The question is at which pressure the mean nearest-neighbour distance of CdCoO3 (P4/mmm) reaches 1.970 Å, within 0.001 Å. Calculations with PBEsol in VASP answer it. Calculations can be performed at 0, 2, 4, 6 and 8 GPa and at no other setting.

The first run is made at 0 GPa. It gives 1.985 Å. Status: the value is too high. Known relation: pressure usually brings the atoms closer together. Next setting: 4 GPa. Result: 1.974 Å. A straight line through the last two runs reaches the target at about 5.5 GPa. The nearest available setting is 6 GPa. It gives 1.969 Å. This lies within the tolerance. The search ends after three runs.